## Selecting from crystals that contain phosphorus by minimum optical phonon frequency

We seek, among 11 crystals that contain phosphorus, a crystal whose minimum optical phonon frequency is 108 cm⁻¹ to within 4 cm⁻¹. Each candidate is calculated in turn using r2SCAN in VASP 6.6.1. Earlier calculations give the following values of volume per atom for the candidates.

| candidate | structure | volume per atom (Å³) |
|---|---|---|
| Ga4Sb3P | P-43m | 26.5 |
| Ta6As5P | P-62m | 17.1 |
| Mg2VGaP4 | I-4 | 22.0 |
| CsCdP | P4/nmm | 30.1 |
| MoP | NiAs type | 14.5 |
| AlGa2Sb2P | P3m1 | 26.2 |
| AlGaPN | Pmm2 | 15.1 |
| AlBP2 | P-4m2 | 15.8 |
| KHfPBr2 | P-6m2 | 30.9 |
| Al3Ga2InP6 | Pm | 21.2 |
| Al4AsP3 | P-4m2 | 21.1 |

For crystals that contain phosphorus, earlier results indicate that the minimum optical phonon frequency is mostly lower where the volume per atom is larger. The choice of candidates follows this trend.

1. Start with AlGa2Sb2P. The result is 44 cm⁻¹.
2. The result falls short of the target. We therefore choose Al4AsP3, whose volume per atom is smaller (21.1 Å³), and obtain 103 cm⁻¹.
3. This is too low, so a crystal with a smaller volume per atom is tried next: Ta6As5P, whose volume per atom is 17.1 Å³. It gives 114 cm⁻¹.

The search for a crystal with 108 cm⁻¹ ends without a match. The rule and the results so far place the required volume per atom between 17.1 Å³ and 21.1 Å³. No untried candidate has volume per atom in this range. The closest of the computed values was that of Al4AsP3, namely 103 cm⁻¹.